The task is to pick from 12 crystals of four elements the one whose band gap comes within 0.070 eV of 0.908 eV. Calculations with SCAN in VASP 6.6.1 are run for one candidate at a time. Each candidate is listed below together with its mean atomic mass, which is known beforehand.

```
candidate   structure  mean atomic mass (u)
AlGa2In3N6       P31m                  49.6
Ag2PbAsI         P3m1                 125.0
CaMgCo4S8       F-43m                  39.8
YScInN3          I4mm                  48.5
AlGaAsN          Pmm2                  46.4
MgCdAuSn        F-43m                 113.1
Zr3Hf2TaN6       P3m1                  74.6
SrCaSn2O6      P4/mmm                  46.1
SiGePbO6           P2                  44.9
TaVCr3N5           Cm                  45.8
Zr2HfWSi4          Pm                  82.1
Al3Ga2InP6         Cm                  43.4
```

Earlier results for crystals of four elements show that mean atomic mass and band gap mostly move in opposite directions, so that a higher mean atomic mass tends to go with a smaller value of band gap. We use this to guide the choice among the candidates.

For Al3Ga2InP6, our first candidate, the result is 1.815 eV.

We are above the target and therefore move to a higher mean atomic mass. For Zr3Hf2TaN6, at 74.6 u, we find 0.000 eV.

A linear estimate from the last two points places the target at a mean atomic mass of roughly 59.0 u. We therefore take AlGa2In3N6 (49.6 u), the nearest of those left, and obtain 0.898 eV.

AlGa2In3N6 meets the target with 0.898 eV, after three runs.